At which biaxial strain in the (0001) plane does the band gap of ZnTe (P6_3mc) come to 1.224 eV, within 0.010 eV? We answer this with PBEsol runs in GPAW 26.7.0. We can run the calculations only at -1, 0, +1 and +2 %.

We begin with 0 %, which yields 1.297 eV.

Above target, direction unknown. Second run at +1 %: 1.225 eV.

That lies close enough to 1.224 eV, and the search ends after two runs.